Calculations with PBE in SIESTA 5.4.2 were used to find the pressure at which NaBi (P4/mmm) attains a Fermi velocity of 10.61 ×10⁵ m/s, within 0.03 ×10⁵ m/s. Calculations can be performed only at the following settings: 0, 0.5, 1 and 1.5 GPa.

The search was begun at 0 GPa, where 10.07 ×10⁵ m/s was obtained. With the first run placed at the end of the range and its value found to be too low, the settings on one side were excluded. The calculation at 0.5 GPa followed and gave 10.24 ×10⁵ m/s. A straight line through the last two runs reaches the target at about 1.59 GPa. The nearest available setting, 1.5 GPa, gave 10.59 ×10⁵ m/s. With this, the target was reached to within the tolerance after three runs in total.